Which of 15 crystals of space group P-4m2 has a maximum zone-centre phonon frequency without LO shift of 424.53 cm⁻¹, within 20.00 cm⁻¹? I calculate the maximum zone-centre phonon frequency without LO shift with PET-OMat-S+D3(BJ) in UPET 0.3.1, one candidate at a time. From earlier calculations I already know the mean nearest-neighbour distance of every candidate:

| candidate | mean nearest-neighbour distance (Å) |
|---|---|
| YInN2 | 2.213 |
| AlInP2 | 2.416 |
| ZrTiCo2Sb2 | 2.558 |
| Zn3CdO4 | 2.020 |
| CdHgI4 | 2.828 |
| ZnHgCl4 | 2.416 |
| Ga2AsP | 2.393 |
| HgZnTe2 | 2.697 |
| ScInN2 | 2.118 |
| ZrTiCo2P2 | 2.374 |
| Al2AsP | 2.392 |
| CdHgBr4 | 2.650 |
| In2AsP | 2.585 |
| Ga3InSb4 | 2.684 |
| GaIn5P6 | 2.508 |

For crystals of space group P-4m2, a larger mean nearest-neighbour distance has mostly gone with a lower maximum zone-centre phonon frequency without LO shift in earlier results, and this guides my choice.

The first candidate is In2AsP, and its maximum zone-centre phonon frequency without LO shift comes out as 295.61 cm⁻¹.

The result is below the target. I therefore choose Al2AsP, with a smaller mean nearest-neighbour distance of 2.392 Å, and get 421.71 cm⁻¹.

This is the crystal I was after, which ends the search.